Among 11 films that contain gallium, one with an ionisation energy of 5.192 eV (tolerance 0.030 eV) is sought. Each candidate is calculated in turn at the RPBE level in GPAW. Geometry relaxation had been carried out with PBEsol and was not repeated here.

Values of band gap for each candidate, from earlier calculations, are listed below.

```
candidate            crystal structure                    film  band gap (eV)
GaN(001)                             –  8 Å, Ga at the surface            0.5
GaP(110)                   zinc blende                   3.8 Å            2.0
Ga2Te3(11-20)                     R-3m                   8.1 Å            0.8
Al2Ga4BiSbP4(11-20)                  –  8 Å, Bi at the surface            0.9
AlGa2AsP2(11-20)                  P3m1                   7.8 Å            1.3
GaBP2(11-20)                      P3m1                   7.0 Å            1.0
AlGa2SbP2(11-20)                     –  8 Å, Sb at the surface            1.0
AlGa3As2P2(010)                     Cm                   5.9 Å            0.4
AlGa3In2N6(10-10)                 P31m                  14.8 Å            1.3
GaAlN2(11-20)                     P3m1                   7.9 Å            2.3
GaInSbP(11-20)                     R3m                   8.4 Å            0.9
```

For films that contain gallium, earlier results indicate that a larger band gap mostly goes with a higher ionisation energy. The next candidate is chosen on this basis.

Starting with GaN(001), the result is 4.520 eV. The result falls short of the target. The next candidate has a larger band gap: GaP(110) (2.0 eV), which gives 5.411 eV. Too high. Moving to a smaller band gap, the next run is AlGa2AsP2(11-20) (band gap 1.3 eV), with a result of 5.198 eV. This is the required crystal. The search is complete after three runs.